For Li3P (P6_3/mmc), the pressure giving a lattice parameter c of 7.38 Å, within 0.03 Å, was sought. The runs used PBEsol in GPAW. Runs were available for 0, 3, 6, 9 and 12 GPa, and only for these.

At 0 GPa, the starting point, the result was 7.56 Å. The result up to this point was too high, and pressure usually shortens the lattice parameters. The search accordingly moved to 6 GPa, where the value was 7.24 Å.

From the last two runs, a linear estimate placed the target near 3.4 GPa. Since 3 GPa was the closest available setting, it was used, giving 7.38 Å. The result lay within the tolerance of the target, so no further runs were made.